The task is to find, among 15 crystals of three elements, a crystal whose maximum zone-centre phonon frequency without LO shift is 401 cm⁻¹ within 20 cm⁻¹. We use PET-OMat-S in UPET and calculate one candidate after the other.

We already know the mean atomic mass of all candidates. They are listed below.

| candidate | structure | mean atomic mass (u) |
|---|---|---|
| RuSnS4 | Cmmm | 58.0 |
| Mg3Al2Pd3 | Pmm2 | 55.8 |
| LuCoRh | Imma | 112.3 |
| NiMoGe4 | R-3m | 74.2 |
| Nd2Zn3Tl3 | Pmmm | 137.2 |
| GaAlP2 | Pmc2_1 | 39.7 |
| NbW2C3 | P-6m2 | 82.8 |
| TbGaAg2 | Heusler | 111.1 |
| CoPdSi2 | P2_1/m | 55.4 |
| Pt2RhIr | P3m1 | 171.3 |
| Cu3AuSn4 | C2/m | 107.8 |
| MnCo3Ni | R3m | 58.1 |
| VMoGe4 | P2_1/m | 72.9 |
| MgSnAs2 | R3m | 73.2 |
| YVO3 | cubic perovskite | 37.6 |

For crystals of three elements, a higher mean atomic mass mostly goes with a lower maximum zone-centre phonon frequency without LO shift, according to earlier results. This helps us decide which candidate to try. Starting with Mg3Al2Pd3, we get a maximum zone-centre phonon frequency without LO shift of 344 cm⁻¹. The value is too low, so we choose GaAlP2, which has a lower mean atomic mass of 39.7 u. The calculation gives 424 cm⁻¹. The result is above the target. We therefore pick a crystal with a higher mean atomic mass, CoPdSi2 (55.4 u), and get 399 cm⁻¹. That is close enough to the target of 401 cm⁻¹, so the search ends with this crystal after three runs.